For ZrTi3Si4 (Cmc2_1), the aim is a density of 4.83 g/cm³ within 0.02 g/cm³. The biaxial strain in the (100) plane is varied, and each setting is calculated with r2SCAN in the unnamed plane-wave code. The calculations are restricted to the following settings: -3, -1.5, 0, +1.5 and +3 %.

The initial setting is 0 %, and it gives 4.64 g/cm³.

With the value too low, the choice of the next setting follows from the fact that stretching a crystal usually lowers its density. Accordingly, -1.5 % is tried next, and it yields 4.73 g/cm³.

A straight line through the last two runs reaches the target at about -3.2 %. The nearest available setting is -3 %, which gives 4.82 g/cm³.

The result is close enough to the target of 4.83 g/cm³, and the search stops after three runs.